The task is to find which of 12 crystals that contain oxygen has an effective electron mass of 0.561 mₑ, within 0.020 mₑ. The effective electron mass is calculated for one candidate at a time with PBE+D3(BJ) in GPAW 26.7.0. The crystal structures were relaxed beforehand with PBE, a different method from the one used for these values. Earlier calculations give the minimum direct gap of each candidate, listed in the table below.

```
candidate  structure  minimum direct gap (eV)
Ga2O3           R-3c                    2.568
SnSiO4            C2                    2.895
LuGa3O6           Cm                    2.154
Ga3InO6           Cm                    1.323
CsClO4         F-43m                    5.404
ZnAl4CdO8      F-43m                    3.098
ZnSiO3           R32                    3.386
AlPO4         P6_3mc                    5.356
Al2GaInO6         Cm                    2.019
Na2SO           P31m                    1.552
Cd2SeSO8        Amm2                    2.289
SiO2          P3_221                    6.068
```

The search is guided by a trend seen in earlier results for crystals that contain oxygen. Those with a larger minimum direct gap mostly also have a larger effective electron mass. The first candidate is Ga2O3, and its effective electron mass comes out as 0.206 mₑ. Since the value is too low, we pick CsClO4, whose minimum direct gap is larger at 5.404 eV. The calculation gives 0.571 mₑ. That settles it after two runs: this crystal is the one we were looking for.